**Finding the biaxial strain in the (001) plane that gives Hf2Au (I4/mmm) the wanted volume per atom**

We want to find the biaxial strain in the (001) plane at which Hf2Au (I4/mmm) has a volume per atom of 20.001 Å³, give or take 0.030 Å³. To find it, we run WC in GPAW 26.7.0. Runs exist for 0, +1.5, +3 and +4.5 %. Those are the only settings we can pick from.

At +4.5 %, the first calculation comes out at 20.488 Å³.

The value so far is too high. We know that stretching a crystal usually gives it more volume, so the next setting should lie on the side that corrects this. That points to +3 %, which gives 20.352 Å³.

A straight line through the last two results hits the target at roughly -0.9 %. The nearest setting to that is 0 %, which gives 19.988 Å³.

That meets the target: at 0 % we get 19.988 Å³, after three runs in total.